Finding a target surface energy within films that contain antimony

We search 11 films that contain antimony for one with a surface energy of 0.394 J/m² to within 0.020 J/m². Candidates are calculated one after another using MACE-MPA-0 in MACE.

The mean nearest-neighbour distance of each candidate is known from earlier calculations and is listed in the following table.

| candidate | crystal structure | film | mean nearest-neighbour distance (Å) |
|---|---|---|---|
| LaSbSe2O(100) | P4/nmm | 8.1 Å | 2.486 |
| In3SbAsP(010) | Imm2 | 6.5 Å | 2.640 |
| AlIn2Sb2P(010) | Imm2 | 8.8 Å | 2.630 |
| BaTiNi2Sb2(11-20) | R3m | 6.4 Å | 2.556 |
| MnCoSb4(110) | P2/m | 11.4 Å | 2.531 |
| BaSb2O6(11-20) | P-31m | 8.1 Å | 2.050 |
| Al2GaSb3(010) | Cm | 13.0 Å | 2.667 |
| Ga5SbP4(100) | Imm2 | 6.0 Å | 2.371 |
| PbSbAsO6(11-20) | P312 | 5.1 Å | 1.890 |
| Ru2SbP(100) | Pmn2_1 | 9.4 Å | 2.403 |
| In3Sb2As(010) | Imm2 | 6.9 Å | 2.725 |

Earlier results for films that contain antimony show that those with a larger mean nearest-neighbour distance mostly have a lower surface energy. This tendency guides the choice among the candidates.

For MnCoSb4(110), the first candidate, the surface energy comes out as 0.693 J/m².

The value exceeds the target, so we turn to a larger mean nearest-neighbour distance and calculate In3Sb2As(010) (2.725 Å), which yields 0.385 J/m².

This crystal matches the target of 0.394 J/m² within the tolerance and is the one that was looked for.